## Tuning the effective electron mass of TaNO (P2_1/c) through the strain along [100] under uniaxial stress

For TaNO (P2_1/c), we look for the strain along [100] under uniaxial stress that brings the effective electron mass to 0.75 mₑ, allowing a deviation of 0.01 mₑ, and we do so by running PBE calculations in CP2K. The geometries entering these calculations come from a prior relaxation with LDA. The calculations, however, can be carried out only at -0.75, 0, +0.75 and +1.5 %, so any answer has to come from among these settings.

Starting at 0 %, we obtain 0.81 mₑ. We are above the target and need a second point to see which way to go. At -0.75 % the calculation gives 0.76 mₑ. The result therefore lies close enough to the target of 0.75 mₑ, and we stop after two runs.